The task is to pick from 9 crystals of space group C2/m that contain oxygen the one whose band gap is 3.83 eV, to within 0.20 eV. Each candidate in turn is calculated with PBE, using Quantum ESPRESSO 7.5.

The formation energy of every candidate is known from earlier calculations. The table lists them.

| candidate | formation energy (eV/atom) |
|---|---|
| FeRuBi2O6 | -0.923 |
| La2AlFeO6 | -2.815 |
| BaBiO3 | -1.805 |
| NaLiCO3 | -1.718 |
| YAlSi2O7 | -3.014 |
| Li5TaO5 | -2.351 |
| Li3Ti2SbO6 | -2.074 |
| Ge2N2O | -0.400 |
| La4Y2O9 | -3.433 |

In crystals of space group C2/m that contain oxygen, a higher formation energy tends to come with a smaller band gap. Earlier results show this, and it steers the next pick. The first candidate is BaBiO3. Its band gap comes out as 0.00 eV. The value is too low. Next comes La4Y2O9, whose formation energy is lower, at -3.433 eV/atom. It gives 3.94 eV. This is the crystal we looked for.